We searched 12 crystals of three elements for one with a band gap of 2.55 eV, to within 0.10 eV. Candidates were calculated one after the other with revPBE+D3(BJ) in CP2K 2026.2. The mean atomic mass of every candidate is known in advance and is listed below.

```
candidate  structure  mean atomic mass (u)
GaInO3           R3c                    47
SnSiO4            P2                    35
SrAg2As2      P4/nmm                    91
Cd2As2O7        C2/m                    44
ZnGeN2          P3m1                    42
Na4BrCl3       Pm-3m                    35
SrSn2As2        R-3m                    95
GaIn3As4       P-43m                    89
Ba2SbI        P4/mmm                   131
AlIn2As3        P3m1                    80
Zn2SeS         P-4m2                    60
GeSnO4         I-4m2                    43
```

The choice is guided by earlier results for crystals of three elements: those with a higher mean atomic mass mostly have a smaller band gap.

1. The search begins with GaIn3As4. Its band gap is 0.00 eV.
2. The value lies below the target. A crystal with a lower mean atomic mass is therefore next: ZnGeN2, whose mean atomic mass is 42 u. It gives 0.00 eV.
3. Too low a value calls for a lower mean atomic mass. The next candidate is SnSiO4, at 35 u, and it gives 2.62 eV.

With this result, the crystal is identified after three runs.